### Crystals of space group P-3m1: screening for a target Debye temperature

We calculate the Debye temperature of 9 crystals of space group P-3m1 one by one with PBEsol in VASP until one reaches 262 K within 10 K.

Earlier calculations provide the volume per atom of each candidate, listed below.

| candidate | volume per atom (Å³) |
|---|---|
| Ta2NbC3 | 10.980 |
| Ca2MgS3 | 20.650 |
| CoAuSn2 | 18.922 |
| Ni2RuSi6 | 13.600 |
| Hf2SN2 | 13.875 |
| ZrTaN2 | 11.384 |
| Ce2TiO6 | 11.783 |
| HfTa2C3 | 11.333 |
| SrCa2As2 | 29.753 |

Earlier results for crystals of space group P-3m1 show that those with a larger volume per atom mostly have a lower Debye temperature, and this guides the choice.

Our first calculation, for HfTa2C3, yields a Debye temperature of 588 K.

We are above the target and move to a larger volume per atom: SrCa2As2, at 29.753 Å³, yields 264 K.

This crystal meets the criterion, and the search closes.